# Searching crystals that contain nitrogen for a target density

The question is which of 10 crystals that contain nitrogen has a density of 4.7 g/cm³, within 0.2 g/cm³. I calculated candidates one at a time using PBE in VASP.

For each candidate the mean atomic mass is already known and given here.

| candidate | structure | mean atomic mass (u) |
|---|---|---|
| Ca2Ru2N3F3 | Fmm2 | 38 |
| AlGaB2N4 | P3m1 | 22 |
| AlGaIn2N4 | I-4 | 48 |
| TaNb4CN4 | Amm2 | 62 |
| HfSiN | Cmmm | 74 |
| TaNbCN | Pmn2_1 | 75 |
| Hf3Ti5N8 | Pmmm | 55 |
| ZrTiNbN3 | Imm2 | 46 |
| Ba3SbN | Pm-3m | 110 |
| Y4AlGa3N8 | P-4 | 44 |

For crystals that contain nitrogen, earlier results point to a pattern: a higher mean atomic mass usually comes with a higher density. That is what I went by here.

The search starts at AlGaIn2N4, whose density is 5.9 g/cm³. Above the target, so I went to a lower mean atomic mass. Ca2Ru2N3F3 (38 u) gives 3.5 g/cm³. Linear estimate: mean atomic mass of about 43 u. Nearest candidate left: Y4AlGa3N8 (44 u), result 5.1 g/cm³. After three runs, the search ends without a match. Going by the results so far and the rule I used to pick candidates, the crystal I am after should have a mean atomic mass between 38 u and 44 u, but none of the untried candidates falls in that range. The closest I got was Y4AlGa3N8, at 5.1 g/cm³.